At which biaxial strain in the (001) plane does the in-plane stress of NbWSi2Ge2 (C2/m) reach 6.43 GPa, within 0.70 GPa? Calculations with LDA in SIESTA 5.4.2 answer this. Only the settings -1.6, -0.8, +0.8 and +1.6 % are available for runs.

First, a run at +0.8 %. It gives 3.21 GPa. The current result is too low. Because more stretching needs more tensile stress, the search turned to +1.6 %, which gave 6.28 GPa. This matches the target within the tolerance, so the search ends after two runs.